To find the biaxial strain in the (110) plane at which In2CdO4 (spinel) has a volume per atom of 14.00 Å³ within 0.02 Å³, runs at several settings are calculated with PBE in Quantum ESPRESSO. Calculations are available only at -3, -2, -1 and 0 %.

A first run at 0 % yields 14.45 Å³. So far the value is too high. It is known that stretching a crystal usually gives it more volume, and this points to −2 % as the next setting. The calculation there gives 14.15 Å³. By a linear estimate from the last two runs, the target lies at about −3.0 %. The closest setting that can be used is −3 %, and it gives 14.01 Å³. This meets the target of 14.00 Å³ within the tolerance, which ends the search.